### Finding the pressure that gives ZnSe (zinc blende) a chosen volume per atom

I tried to determine the pressure at which ZnSe (zinc blende) reaches a volume per atom of 22.05 Å³, allowing a deviation of 0.05 Å³. All runs were done with PET-OMAD-S in UPET. I could only run the calculations at 0, 1, 2 and 3 GPa.

I started at 2 GPa and got 21.71 Å³.

Because pressure lowers the volume per atom, and my value was too low, I tried 0 GPa next and obtained 22.38 Å³.

The straight line through the two most recent points meets the target at about 1.0 GPa, so I chose 1 GPa as the nearest possible setting. This gave 22.03 Å³.

Because this result is within the tolerance of the target, I did not need any further runs.

All of the runs from this section are summarised below in the order they were made.

```
pressure (GPa)  volume per atom (Å³)
2                              21.71
0                              22.38
1                              22.03
```